Setting the volume per atom of AlGaIn5N7 (R3m) by varying the biaxial strain in the (0001) plane

Calculations with PBE in the unnamed code are used to find a biaxial strain in the (0001) plane for AlGaIn5N7 (R3m). At that setting, the volume per atom should equal 15.02 Å³ within 0.05 Å³. Only the settings -2.4, -1.2, 0, +1.2 and +2.4 % can be computed. Values between them are not available.

The search starts at 0 %, which gives 14.65 Å³. So far the result is too low. It is known that stretching a crystal usually gives it more volume. The search therefore moves to +1.2 %. The value there is 14.90 Å³. Progress was made, but not enough. Moving further, to +2.4 %, we obtain 15.16 Å³. The target of 15.02 Å³ falls between the results of +1.2 % and +2.4 %, which are adjacent settings. Both miss the tolerance. We therefore report +1.2 % as the closest, with 14.90 Å³. A linear estimate gives about +1.8 % for the target.

The table below lists all runs described above, in the order in which they were made.

```
strain (%),volume per atom (Å³)
0,14.65
1.2,14.90
2.4,15.16
```